For YSc2N3 (Cmcm) I look for the thickness of a film with (001) faces that brings the electron affinity to 2.16 eV within 0.04 eV. The runs are r2SCAN calculations done in the unnamed code. For this question I am restricted to runs at 4.7, 7, 9.3 and 11.7 Å.

Beginning with 7 Å, I get 2.64 eV. Too high. To find the direction I need a second point, and at 11.7 Å I obtain 2.87 eV. I reverse direction and try 4.7 Å, as the last step went the wrong way. It yields 2.15 eV. This result lies close enough to 2.16 eV, and the search ends after three runs.